At which isotropic strain does the width of the top valence band of MgS (rock salt) come to 2.55 eV, within a tolerance of 0.02 eV? Calculations with PBEsol, carried out in the unnamed code, are used to answer this. Runs were possible at -3, -2.5, -2, -1.5, -1, 0, +1.5 and +3 % only, and the discussion below is confined to these settings.

The first calculation, at 0 %, gives 2.43 eV.

This value is below the target, and a single run does not reveal in which direction the setting should change. A second calculation is therefore made at -1 %, giving 2.51 eV.

A linear estimate based on the last two runs places the target near -1.50 %. The closest setting that can be used is -1.5 %, and there the result is 2.56 eV.

This is sufficiently close to the target value of 2.55 eV, and the search ends here.